# Screening crystals of space group I-42m by elastic constant C12

Which of these 10 crystals of space group I-42m has an elastic constant C12 of 63 GPa, give or take 1 GPa? We work through them one by one with LDA runs in CP2K. From earlier calculations we already know the formation energy for every candidate. Here they are:

| candidate | formation energy (eV/atom) |
|---|---|
| ZnAl2SiAs4 | -0.331 |
| GaCd2AgS4 | -0.639 |
| GaCd2AgSe4 | -0.465 |
| In4AsP3 | -0.216 |
| Al4AsP3 | -0.601 |
| Al2CuAgTe4 | -0.306 |
| ZnGa2SiAs4 | -0.251 |
| Ag2HgSnSe4 | -0.180 |
| Ga4AsP3 | -0.401 |
| Zn2GaAgS4 | -0.774 |

The choice is guided by earlier results for crystals of space group I-42m, where a higher formation energy mostly came with a lower elastic constant C12.

Starting with Ag2HgSnSe4: 54 GPa.

Below target. Next is GaCd2AgSe4, with a lower formation energy (-0.465 eV/atom). Result: 54 GPa.

Too low, so we chose Zn2GaAgS4, with a lower formation energy of -0.774 eV/atom. It gives 72 GPa.

Since the value exceeds the target, the next candidate is Al4AsP3, whose formation energy is higher at -0.601 eV/atom. Its result is 63 GPa.

That settles it: this is the crystal we were looking for.